Which of 14 films with (10-10) faces has a surface energy of 2.280 J/m², within 0.090 J/m²? Candidates are calculated one by one, using PET-OMAD-S in UPET 0.3.1.

Previous calculations provide the mean nearest-neighbour distance for each candidate, as follows.

```
candidate	crystal structure	film	mean nearest-neighbour distance (Å)
SrLi4P2(10-10)	R-3m	3.7 Å	2.4205
CdSe(10-10)	wurtzite	14.9 Å	2.5970
Mg5In(10-10)	P-62m	14.4 Å	3.1145
ZnGeN2(10-10)	R-3m	3.5 Å	1.9071
AuPd2Te6(10-10)	P-31m	12.3 Å	2.6470
GaP(10-10)	wurtzite	6.7 Å	2.2925
GaN(10-10)	wurtzite	11.2 Å	1.8937
AlGa2N3(10-10)	P-3m1	7.7 Å	1.9326
AlN(10-10)	wurtzite	13.6 Å	1.8520
MgAl(10-10)	R-3m	9.6 Å	2.8508
V2N3(10-10)	P-3m1	9.6 Å	1.6963
ZrTa2N3(10-10)	P-62m	18.3 Å	2.0980
Fe(10-10)	hcp	8.5 Å	2.3531
ScRuGe(10-10)	P-62m	17.8 Å	2.5646
```

Past results for films with (10-10) faces suggest that a larger mean nearest-neighbour distance mostly means a lower surface energy, and this is used to guide the search. The first calculation, for ScRuGe(10-10), yields 2.097 J/m². This is below the target, so a crystal with a smaller mean nearest-neighbour distance was chosen next: SrLi4P2(10-10), whose mean nearest-neighbour distance is 2.4205 Å. It gives 0.852 J/m². Contrary to the rule of thumb, SrLi4P2(10-10) took the value further from the target, which shows that more than the mean nearest-neighbour distance is involved. Next comes AlN(10-10), chosen for its smaller mean nearest-neighbour distance of 1.8520 Å because the last result was too low, and it yields 2.255 J/m². The result lies within tolerance of the target of 2.280 J/m², so the search closes with this crystal.